At which share of Zn replaced by Cd does the band gap of ZnS (wurtzite) reach 3.0 eV, within 0.1 eV? Calculations with PBE0@PBE in GPAW answer this. A separate relaxation with PBEsol gave the crystal structures used here. Only the settings 0, 33.3, 66.7, 83.3 and 100 % are available for runs.

First, a run at 66.7 %. It gives 3.2 eV.

The result exceeds the target. We need a second point to find the direction. At 100 % we get 2.8 eV.

By a linear estimate from the last two runs, the target lies near 83 %. The closest setting is 83.3 %. Its result is 3.0 eV.

The result lies within the tolerance. No further runs are needed.